## Which biaxial strain in the (001) plane gives NiSi (Pnma) the volume per atom we want

At what biaxial strain in the (001) plane does the volume per atom of NiSi (Pnma) come to 12.13 Å³ (within 0.02 Å³)? To find out, we ran PBE calculations in GPAW. Only a fixed set of settings is available for runs, namely -2, -1, 0, +1 and +2 %.

The first result, at +2 %, is 12.49 Å³. Running +1 % next gives 12.37 Å³. The choice of side comes from the fact that stretching a crystal usually gives it more volume, and the value before it was too high. From a straight line through the last two points, the target should be at roughly -1.0 %. At -1 %, the nearest setting, we get 12.14 Å³. With that, the result is inside the tolerance and no further runs are needed.